Task: find the share of Zr replaced by Hf at which the volume per atom of ZrInC2 (P2/m) reaches 13.09 Å³, within 0.01 Å³. Each run calculates the volume per atom with PBEsol in GPAW 26.7.0. Calculations can be run at 0, 33.3, 66.7 and 100 % and at no other settings.

At 66.7 %, the first calculation gives 13.04 Å³. The value is too low. With only one run the direction is unknown, so the next run probes 33.3 % and gives 13.09 Å³. This is within the tolerance, so the search ends.